This part looks for a crystal among 12 crystals that contain lithium whose bulk modulus is 31.3 GPa, with a tolerance of 2.0 GPa. Candidates are calculated one after the other with PBE, using the unnamed plane-wave code.

From previous calculations, the mean nearest-neighbour distance is known for all of the candidates. These values are collected in the table.

| candidate | structure | mean nearest-neighbour distance (Å) |
|---|---|---|
| Li2In | Cmcm | 2.829 |
| NaLi2Bi3S6 | C2/m | 2.776 |
| Ca4LiGaAs4 | Cm | 2.684 |
| LiHg | CsCl type | 2.893 |
| Na2LiBi3S6 | C2/m | 2.840 |
| LiInAg6O4 | R-3m | 2.051 |
| Li2PtSb | F-43m | 2.754 |
| Li2GaPt | F-43m | 2.629 |
| LiZnCu2 | P4/mmm | 2.614 |
| NaLiSn4As4 | P2/m | 2.769 |
| Li2MnCoP2 | P-4m2 | 2.354 |
| LiTi4CuS8 | F-43m | 2.336 |

Earlier results for crystals that contain lithium show that those with a larger mean nearest-neighbour distance mostly have a lower value of the bulk modulus. This was used to guide the choice of candidates.

Li2MnCoP2 is calculated first, with a result of 77.8 GPa. This is too high, so the next candidate has a larger mean nearest-neighbour distance: LiHg, with 2.893 Å. It gives 31.6 GPa. This matches the target of 31.3 GPa within the tolerance, so the search among the crystals ends here.